Of 12 crystals of space group Cm, one is sought whose formation energy comes to -0.67 eV/atom, within 0.05 eV/atom. Each candidate is calculated in turn with PBE+D3(BJ) in the unnamed plane-wave code. From earlier calculations, the candidates have the following values of volume per atom:

\begin{tabular}{lr}
\hline
candidate & volume per atom (Å³) \\
\hline
Zr2HfSe2S4 & 22.662 \\
Hf2Sn2Se3S5 & 23.517 \\
TiNbSnTe6 & 27.406 \\
ReWSe4 & 19.698 \\
VWMo2S3O5 & 13.783 \\
TiPtTeSe3 & 22.053 \\
Al2GaTl3TeSe5 & 28.378 \\
Al8Se7S & 24.135 \\
Sn3Se5S & 25.099 \\
In8Se7S & 28.916 \\
Nb2W3Se5S5 & 19.058 \\
Ga8Se7S & 24.071 \\
\hline
\end{tabular}

The search is guided by a trend seen in earlier results for crystals of space group Cm: where the volume per atom is larger, the formation energy is mostly higher as well. The search starts with VWMo2S3O5, which gives -1.53 eV/atom. Too low, so the search moves to a larger volume per atom. The choice is TiPtTeSe3, with 22.053 Å³, which gives -0.64 eV/atom. The result lies within the tolerance, so this crystal is the one sought. The search took two runs.